The aim was to find the strain along [010] under uniaxial stress at which the mean nearest-neighbour distance of ZnCdTeSe (Pmm2) came to 2.590 Å, within 0.001 Å. The runs used Stillinger-Weber in LAMMPS 22 Jul 2025. Only a fixed set of settings was available for the simulations: -2, -1, 0, +1 and +2 %.

Starting at -1 %, the calculation returned 2.585 Å. With the current value too low, the search drew on a basic fact: stretching a crystal usually moves its atoms apart. Following it, the next run was made at 0 % and gave 2.589 Å. This result fell within the tolerance, so no further runs were needed. In all, the search took two runs.